### Search over biaxial strain in the (001) plane for a target density in CuAgAu2Sn2 (Cmcm)

The task was to find the biaxial strain in the (001) plane at which the density of CuAgAu2Sn2 (Cmcm) reached 11.29 g/cm³, within 0.02 g/cm³. This was determined with PBE calculations in VASP. The calculations could be set up at -1.2, 0, +1.2 and +2.4 % and at no other settings.

The search started at 0 %, which gave 11.15 g/cm³. Because stretching a crystal usually lowers its density, and because the value so far was too low, the search continued with −1.2 %. This run gave 11.28 g/cm³. The result met the target of 11.29 g/cm³ within the tolerance, so no further runs were made.